**Density of states near the Fermi level across films that contain niobium: looking for a match to the target**

Using PBE in the unnamed plane-wave code, the density of states near the Fermi level was calculated for one candidate at a time, to find which of 14 films that contain niobium reaches 0.69 states/eV per atom, within 0.03 states/eV per atom. The mean nearest-neighbour distance of each candidate is known from earlier calculations and listed below.

```
candidate	crystal structure	film	mean nearest-neighbour distance (Å)
TiNb3N4(100)	Imm2	5.9 Å	2.080
HfTaNb2C3(11-20)	R3m	7.9 Å	2.129
HfNbAlC(11-20)	P-3m1	6.4 Å	2.273
LiZrNbCu(010)	Pmm2	10.9 Å	2.629
NbN(11-20)	WC type	10.4 Å	2.171
Ta4NbC5(100)	C2/m	13.7 Å	2.140
Nb3CN2(11-20)	P-6m2	7.5 Å	2.140
TaNb5N6(10-10)	P-62m	13.3 Å	2.184
Hf3NbCdPt(100)	–	12 Å, Nb at the surface	2.777
TaNbRu2(110)	P4/mmm	4.3 Å	2.617
NbFe6Ge6(10-11)	P6/mmm	3.8 Å	2.407
TiNbInC(11-20)	P-6m2	6.3 Å	2.297
NbPS(001)	Immm	18.0 Å	2.469
NbSi2(100)	I4/mmm	8.2 Å	2.593
```

Within films that contain niobium, the mean nearest-neighbour distance and the density of states near the Fermi level have mostly risen together in earlier results: a larger mean nearest-neighbour distance, a higher density of states near the Fermi level. That helps decide where to look.

A first calculation for NbFe6Ge6(10-11) yields a density of states near the Fermi level of 0.86 states/eV per atom.

That is too high, so a crystal with a smaller mean nearest-neighbour distance comes next: HfNbAlC(11-20), with a mean nearest-neighbour distance of 2.273 Å. It gives 0.68 states/eV per atom.

That matches the target of 0.69 states/eV per atom, and the search ends with this crystal.